The search concerned ScGa2InO6 (P3m1): at which pressure would its minimum direct gap be 2.673 eV, within 0.010 eV? It was carried out with r2SCAN in VASP. Before these calculations, the structures had been relaxed with a different method, PBEsol. Calculations could be performed at 0, 2, 4 and 6 GPa, and at these settings alone.

A first run was made at 0 GPa. It gave 2.597 eV. The opening run sat at the limit of the available settings and fell short of the target. With every remaining setting lying on one side, 4 GPa followed and gave 2.759 eV. The last two runs, joined by a straight line, pointed to about 1.9 GPa. The next run was therefore made at 2 GPa, the nearest setting available, and gave 2.680 eV. With 2.680 eV at 2 GPa, the target was met, and no further runs were needed. The search had taken three runs.